This section searches 9 crystals that contain indium for an effective electron mass of 0.12 mₑ, within 0.03 mₑ. Each candidate is calculated in turn with rev-vdW-DF2 in Quantum ESPRESSO. For each candidate, the minimum direct gap is already known from previous calculations. The table collects these values.

```
candidate            minimum direct gap (eV)
Mg2In2Te2S3 (P-3m1)                      1.3
In2BrCl (Amm2)                           1.4
GaInS2 (Cm)                              1.6
MgIn2H8 (P-3m1)                          3.5
InCl (I4/mmm)                            1.6
ScInAsCl (R3m)                           1.5
Ga2InSe3 (Cm)                            0.3
InB2N3 (P6_3/mcm)                        2.3
InBAsN (Amm2)                            0.7
```

Among crystals that contain indium, a larger minimum direct gap mostly goes with a larger effective electron mass. The search uses this to pick candidates.

InCl is calculated first. It gives 0.43 mₑ. The target is lower than this. A smaller minimum direct gap is needed. InBAsN, with 0.7 eV, yields 0.19 mₑ. A linear estimate gives about 0.4 eV for the minimum direct gap. Among the remaining crystals, Ga2InSe3 at 0.3 eV is nearest. It gives 0.07 mₑ. The search ends without a match. The results so far place the wanted minimum direct gap between 0.3 eV and 0.7 eV. None of the untried candidates has a minimum direct gap in that range. The closest result is that of Ga2InSe3, at 0.07 mₑ. The search used three runs in total.